Runs with PBE+D3(BJ)+SOC in VASP 6.6.1 are used to determine the biaxial strain in the (0001) plane at which CuSn (NiAs type) has a density of 8.450 g/cm³, within 0.030 g/cm³. The settings open to calculation are limited to -2.4, -1.2, 0, +1.2 and +2.4 %.

The initial calculation, at 0 %, returns 8.204 g/cm³. At this stage the result is too low. It is known that stretching a crystal usually lowers its density, so the search moved to −1.2 %, which gave 8.344 g/cm³.

A straight line through the last two runs reaches the target at about −2.1 %. The nearest available setting is −2.4 %, which gives 8.466 g/cm³. The result is within the tolerance, and no further runs are needed.